The aim is to find the biaxial strain in the (0001) plane that brings the density of Mn3Sn (P6_3/mmc) to 8.693 g/cm³ within 0.020 g/cm³, using PBEsol calculations performed in the unnamed code. The available runs are restricted to the settings -0.8, 0, +0.8 and +1.6 %.

Starting at 0 %, the calculation returns 8.889 g/cm³. The last value was too high. Because stretching a crystal usually lowers its density, the search continued at +1.6 %, where the value is 8.690 g/cm³. With this result the target of 8.693 g/cm³ is met within the tolerance, and the search ends.